**Mean nearest-neighbour distance of Ba2TiPbO6 (P4/mmm) as a function of pressure**

This search determines the pressure that gives Ba2TiPbO6 (P4/mmm) a mean nearest-neighbour distance of 2.1940 Å within 0.0020 Å. Each run is a PBE calculation in VASP. No runs can be made at settings other than 0, 2.5, 5 and 10 GPa.

Starting at 0 GPa, the result is 2.2067 Å. The value so far is too high. Since pressure usually brings the atoms closer together, the next setting is 5 GPa, which gives 2.1843 Å.

The linear estimate from the last two runs is about 2.8 GPa. The closest setting that can be run is 2.5 GPa, and it gives 2.1951 Å. With this result the target of 2.1940 Å is met within the tolerance, after three runs in total.